# Matching a target band gap within a set of crystals that contain indium

A search is made among 10 crystals that contain indium for a band gap of 0.63 eV, within 0.08 eV. One candidate at a time is calculated, with r2SCAN in GPAW. Each candidate's mean atomic mass is known from the start. The values are as follows.

```
candidate            mean atomic mass (u)
AlIn5N6 (R3)                        57.09
In2Pd (I4/mmm)                     112.02
Al5InP6 (C222)                      36.30
In3Sn (Fm-3m)                      115.79
YInCd2O5 (P6_3/mmc)                 56.50
AlIn5As5P (Pmm2)                    83.89
InCuSe2 (Ima2)                      84.08
Al2In4Sb3As3 (Cm)                   91.94
K2InAgF6 (Fm-3m)                    41.49
AlIn3PN3 (P3m1)                     55.55
```

Previous results for crystals that contain indium indicate that a higher mean atomic mass mostly comes with a smaller band gap. Candidates were chosen with this in mind. A first calculation, for InCuSe2, gives 0.00 eV. The value lies below the target. A lower mean atomic mass is therefore sought, and AlIn5N6, at 57.09 u, gives 0.60 eV. This crystal matches the target, so the search is stopped. Total: two runs.